Among 11 crystals of space group Pnma that contain sulfur, we search for one with a density of 4.705 g/cm³, within 0.100 g/cm³. Candidates are calculated one at a time with SevenNet-l3i5 in SevenNet. The mean atomic mass of each candidate is already known:

| candidate | mean atomic mass (u) |
|---|---|
| BaSO3 | 43.48 |
| CuAsS | 56.84 |
| La2S2O | 71.59 |
| CaZrS3 | 45.50 |
| HfSO5 | 41.51 |
| HfPbS3 | 96.37 |
| PbSO3 | 57.45 |
| ZrS2 | 51.78 |
| VSO5 | 23.29 |
| TiSO5 | 22.85 |
| ZrSO5 | 29.04 |

Among crystals of space group Pnma that contain sulfur, a higher mean atomic mass has mostly gone with a higher density in earlier results. The search uses this as a guide. We start with BaSO3, which gives 4.213 g/cm³. Since the value falls short of the target, CuAsS follows, with a higher mean atomic mass (56.84 u) and a result of 4.753 g/cm³. This lies within tolerance, so this crystal is the one sought.